Which of these 15 crystals that contain iridium has a mean nearest-neighbour distance of 2.535 Å, within 0.010 Å? I calculated the mean nearest-neighbour distance with PET-OMat-S in UPET 0.3.1, one candidate at a time.

I had the mean atomic mass for every candidate beforehand. Here it is:

\begin{tabular}{lrr}
\hline
candidate & structure & mean atomic mass (u) \\
\hline
Ni2Cu2Ir & I4/mmm & 87.34 \\
AgIrWMo & Pmm2 & 144.97 \\
Pt5IrSi5Ge & Pm & 115.06 \\
AlCoIr2 & P3m1 & 117.59 \\
Hf4Ti3IrSi8 & Pm & 79.65 \\
Ti2NiIr & Heusler & 86.66 \\
HfIr2 & cubic Laves & 187.64 \\
CoIr2Si6 & P-3m1 & 67.99 \\
PtIr2RuSi8 & Pmm2 & 75.44 \\
LaIr3SiGe & P-6m2 & 136.05 \\
TiIrSi2 & Pmmm & 74.06 \\
PdIrSiGe & Pmn2\_1 & 99.84 \\
La3Ir2 & R-3 & 160.23 \\
NiIr2Si6 & P-3m1 & 67.96 \\
Nb2CuIr & Pmm2 & 110.39 \\
\hline
\end{tabular}

In earlier results for crystals that contain iridium, the mean nearest-neighbour distance is mostly larger when the mean atomic mass is higher. This trend guides the choice.

1. I started with Nb2CuIr, which gives 2.760 Å.
2. To bring the value down I chose NiIr2Si6, with a lower mean atomic mass (67.96 u). It gives 2.414 Å.
3. A straight line through the last two results puts the target at a mean atomic mass of about 82.80 u. The nearest candidate left is Hf4Ti3IrSi8 (79.65 u), and it gives 2.534 Å.

This is the crystal I was looking for, so the search ends here.